For TiO2 (I4_1/amd), we look for the thickness of a film with (001) faces that gives a minimum direct gap of 1.718 eV within 0.007 eV. The minimum direct gap is calculated with LDA, using VASP. Before these calculations, the structures had been relaxed with PBEsol, which is a different method. Runs can be done at 7.2, 9.6, 11.9 and 14.3 Å, and at no other setting.

The first setting tried is 14.3 Å, which gives 1.694 eV. The result of the first run, made at the edge of the range of settings, was below the target. This leaves settings on one side only. Of these, 11.9 Å is run next, with the result 1.713 eV. This result is within the tolerance, and the search ends after two runs.